Our goal was a density of 5.657 g/cm³, within 0.010 g/cm³, for ZrTi5N6 (C2/m). The question was which biaxial strain in the (001) plane gave this, and we found out by calculation with PBE in SIESTA. We could only run calculations at -2, -1, 0, +1 and +2 %, so we limited the search to these settings.

Our first run was at 0 %. It gave 5.682 g/cm³.

At this point the value was too high. We knew that stretching a crystal usually lowers its density, so we chose +1 % as the next setting, on the side that this pointed to. It gave 5.610 g/cm³.

The search ended without a setting that worked. The target of 5.657 g/cm³ lay between the results for 0 % and +1 %, which were neighbours among the available settings, but neither result was within the tolerance. The closer one was 0 %, with 5.682 g/cm³. A straight line between the two results reached the target at about +0.3 %.